For Pt3SeS5 (single layer), the question is at which biaxial strain in its plane the film height reaches 2.548 Å, within 0.004 Å. Calculations with rSCAN in VASP answer it one run at a time. The calculations can only be carried out at a fixed set of settings, namely 0, +0.75, +1.5 and +2.25 %.

Starting at +0.75 %, the calculation returns 2.578 Å. That is too high, and a single run does not show which way to move, so a second run is made at 0 %. It gives 2.608 Å. A linear estimate from the last two runs puts the target near +1.50 %. The nearest setting we can use is +1.5 %, and it yields 2.549 Å. With this, the target of 2.548 Å is met within the tolerance, and no further runs are needed.